Picking out one of the crystals of the NiAs type by its heat capacity at 300 K

Out of 14 crystals of the NiAs type, which one has a heat capacity at 300 K of 22.8 J/(K·mol of atoms) within 0.2 J/(K·mol of atoms)? Candidates are calculated one at a time with PET-OMAD-S in UPET 0.3.1 to answer this. Here are the values of mean nearest-neighbour distance for the candidates, all from earlier calculations:

```
candidate  mean nearest-neighbour distance (Å)
CdS                                       2.72
NbN                                       2.19
BaO                                       2.72
PtSn                                      2.73
TaN                                       2.22
CoSb                                      2.56
NiSb                                      2.57
AlRu                                      2.56
VP                                        2.37
AuSn                                      2.82
CdSe                                      2.83
PtPb                                      2.79
TiS                                       2.45
AlRh                                      2.54
```

Earlier results for crystals of the NiAs type show that those with a larger mean nearest-neighbour distance mostly have a higher heat capacity at 300 K, which helps guide the choice of the next candidate.

First up is CoSb, with a result of 23.8 J/(K·mol of atoms).

That is too high, so the next candidate should have a mean nearest-neighbour distance that is smaller: AlRh, with 2.54 Å. It gives 22.9 J/(K·mol of atoms).

That matches the target of 22.8 J/(K·mol of atoms), and the search ends after two runs.